Determination of the biaxial strain in the (010) plane at which GeSn3O8 (Pmmm) attains a target mean nearest-neighbour distance

The biaxial strain in the (010) plane at which the mean nearest-neighbour distance of GeSn3O8 (Pmmm) reaches 1.999 Å, within 0.001 Å, was sought by calculations at the r2SCAN level with VASP. Runs are available at -1, -0.5, 0, +0.5 and +1 % only.

A first calculation was made at 0 %, yielding 1.991 Å.

A value that is too low has been obtained up to this point. Since stretching a crystal usually moves its atoms apart, the setting +0.5 % is selected next, and the result is 1.995 Å.

According to a straight line through the last two runs, the target lies at about +1.00 %. The closest setting available, +1 %, gave 1.999 Å.

The target is reached at +1 %, with 1.999 Å. The search was thus completed after three runs.